This page records a search for the pressure at which the volume per atom of MgZn2O3 (P3m1) comes to 12.119 Å³, with a tolerance of 0.030 Å³. All runs use PBE in Quantum ESPRESSO 7.5. Any answer must be taken from the settings that can actually be run, which are 0, 2, 4 and 6 GPa.

We start at 0 GPa, which gives 12.301 Å³. So far the result is too high, and we know that pressure lowers the volume per atom. That points to 4 GPa as the next setting. It gives 11.942 Å³. The linear estimate based on the last two results is about 2.0 GPa, so the next run is at 2 GPa, the nearest available setting. It gives 12.115 Å³. That is close enough to the target of 12.119 Å³, and the search stops after three runs.